Tuning the mean nearest-neighbour distance of NiCuTeSe (R3m) by pressure

For NiCuTeSe (R3m), we search for the pressure that gives a mean nearest-neighbour distance of 2.482 Å within 0.004 Å. The runs use PBEsol in Quantum ESPRESSO. Calculations are available only at 0, 4, 8 and 12 GPa.

A first run at 0 GPa yields 2.511 Å. The value so far is too high. Since pressure usually brings the atoms closer together, the next run uses 8 GPa. It gives 2.460 Å. A straight line through the last two runs reaches the target at about 4.5 GPa. The nearest available setting is 4 GPa. It gives 2.484 Å. This is within the tolerance of the target, so the search stops.